Goal: a formation energy of -0.3101 eV/atom, within 0.0500 eV/atom. Candidates: 13 crystals that contain cadmium. Method: PBEsol in VASP 6.6.1, one candidate per run. We already know the mean nearest-neighbour distance of every candidate from earlier calculations. Here they are.

| candidate | structure | mean nearest-neighbour distance (Å) |
|---|---|---|
| Cs2CdSnBr3Cl3 | Pmmm | 2.92 |
| CaCdS2O8 | Amm2 | 1.62 |
| CdSb2O6 | P-31m | 2.04 |
| CdHg3Se2S2 | P3m1 | 2.57 |
| K2CdHgCl6 | P4/mmm | 2.79 |
| ZnCd2HgSe4 | Pm | 2.55 |
| Mg2ZnCdSeS3 | Cm | 2.41 |
| CdTe | P3_121 | 2.84 |
| CdPb | R-3m | 3.29 |
| ZnCd4SeS4 | Cm | 2.46 |
| Cd5CoO6 | P3m1 | 2.12 |
| Zn2Cd3Pt3 | Pmm2 | 2.78 |
| CdAg2S2 | P-3m1 | 2.64 |

Earlier results for crystals that contain cadmium give a useful rule. A larger mean nearest-neighbour distance mostly comes with a higher formation energy. So the mean nearest-neighbour distance guides the choice.

We calculate Cd5CoO6 first. It gives -0.9164 eV/atom.

Below the target. Next candidate: ZnCd2HgSe4, with a larger mean nearest-neighbour distance of 2.55 Å. Result: -0.4749 eV/atom.

Since the result is too low, we choose a crystal with a larger mean nearest-neighbour distance. This is CdAg2S2, at 2.64 Å. Its result is -0.1875 eV/atom.

This is too high. So the next crystal should have a smaller mean nearest-neighbour distance. We take CdHg3Se2S2, with mean nearest-neighbour distance 2.57 Å. It gives -0.2719 eV/atom.

That matches the target. The search stops here.